The task: find the pressure at which CaSi (Cmcm) has a mean nearest-neighbour distance of 2.716 Å, give or take 0.004 Å. Each trial is a PBEsol calculation run in VASP 6.6.1. The available settings are limited to 0, 2, 4, 6 and 8 GPa.

Run one is at 0 GPa and yields 2.741 Å.

The value so far is too high. Since pressure usually brings the atoms closer together, the next setting should be 2 GPa. It gives 2.715 Å. That is close enough to the target of 2.716 Å, and we can stop.